**Biaxial strain in the (0001) plane needed for the target strain normal to the plane of Si4GeSn3 (R3m)**

Goal: the biaxial strain in the (0001) plane at which the strain normal to the plane of Si4GeSn3 (R3m) reaches 0.846 %, within 0.080 %. Calculations with PBE in CP2K answer this. The available settings are limited to -1.6, -0.8, +0.8 and +1.6 %.

At +0.8 %, the first run gives −0.429 %.

It is known that a crystal that is stretched in a plane usually gets thinner across it. With the value too low, the next setting is −1.6 %, and it gives 0.848 %.

That lies within tolerance of the target of 0.846 %. The search ends after two runs.